Tuning the in-plane stress of Cu2ZnSnSe4 (I-42m) by biaxial strain in the (100) plane

We want the biaxial strain in the (100) plane at which Cu2ZnSnSe4 (I-42m) has an in-plane stress of 0.5 GPa, to within 0.1 GPa. To find it we run PBE+D3 in CP2K at several settings. Calculations can be done at -1.5, -0.75, +0.75 and +1.5 %, and at no other setting.

A first calculation at -1.5 % yields -1.1 GPa.

The current result is too low. It helps to recall that more stretching needs more tensile stress. Following that, we moved to +0.75 %, with a result of 0.5 GPa.

This is close enough to the target of 0.5 GPa, and the search stops after two runs.